For SiGe3O8 (Immm), I searched for the pressure that brings the density to 5.78 g/cm³ ± 0.01 g/cm³. All runs used PBEsol in VASP 6.6.1. My runs are restricted to a fixed set of settings, namely 0, 1.5, 3, 4.5 and 6 GPa.

I started at 6 GPa and obtained 5.87 g/cm³. So far the result is too high. It is known that pressure raises the density. On that basis I continued with 4.5 GPa, which gave 5.84 g/cm³. From a straight line through the last two runs I expected the target near 1.5 GPa. The run at 1.5 GPa, the nearest setting, gave 5.77 g/cm³. The result lies within the tolerance of the target, so no further runs are needed.